Among 9 crystals that contain niobium, which one has a density of 6.55 g/cm³, within 0.10 g/cm³? We calculate the density one candidate at a time with PET-OMAD-S in UPET 0.3.1.

Each candidate's mean atomic mass is already available, as listed here:

| candidate | structure | mean atomic mass (u) |
|---|---|---|
| LaLuNb2S8 | I-4 | 63 |
| TaNbW2Se8 | Cmmm | 106 |
| TaNbNi2 | P4/mmm | 98 |
| TiNbWSi6 | P2 | 55 |
| Hf7NbSi8 | Pmmm | 98 |
| NbO2 | Pbca | 42 |
| Nb4AlRuC2 | P-3m1 | 65 |
| HfNb2MoAs4 | Pmm2 | 95 |
| ScNbC2 | R-3m | 40 |

So, going by earlier results for crystals that contain niobium, a higher mean atomic mass mostly means a higher density, and that is how the candidate is chosen.

The first calculation is for ScNbC2, and the result is 5.85 g/cm³. We're below the target, so we pick NbO2, whose mean atomic mass of 42 u is higher. That gives 5.98 g/cm³. The value is too low. The next choice is therefore TiNbWSi6, which has a higher mean atomic mass of 55 u, and its result is 6.60 g/cm³. That matches the target of 6.55 g/cm³, so this is the crystal the search was after.